# Picking a crystal by its defect formation energy from boron interstitials

We look for a defect formation energy of 3.20 eV, within 0.10 eV, among 9 boron interstitials, calculating one candidate at a time with PET-OMAD-S in UPET. Each candidate's maximum shift of a host atom is known from earlier calculations and is shown below.

\begin{tabular}{lrrr}
\hline
candidate & crystal structure & defect & max. shift of a host atom (Å) \\
\hline
HfTi2CN2 & P3m1 & B interstitial, cell of 25 atoms & 0.500 \\
LiPdPt6 & P4/mmm & B interstitial, cell of 33 atoms & 0.142 \\
Al12W & Im-3 & B interstitial, cell of 27 atoms & 0.179 \\
Ta2C & CdI2 type & B interstitial, cell of 28 atoms & 0.109 \\
Hf5CN4 & R-3m & B interstitial, cell of 31 atoms & 1.433 \\
TaSi2 & Fddd & B interstitial, cell of 37 atoms & 0.317 \\
TaAs & WC type & B interstitial, cell of 37 atoms & 0.177 \\
B & R-3m & B interstitial, cell of 49 atoms & 0.121 \\
LaB6 & Pm-3m & B interstitial, cell of 29 atoms & 0.781 \\
\hline
\end{tabular}

We can use a trend from earlier results: in boron interstitials, a larger maximum shift of a host atom usually comes with a higher defect formation energy. We start with the B interstitial in TaSi2. Its defect formation energy comes out as 2.37 eV. Since the value is too low, the next candidate has a larger maximum shift of a host atom: the B interstitial in HfTi2CN2 with 0.500 Å, giving 3.20 eV. This crystal meets the target within the tolerance, and the search ends after two runs.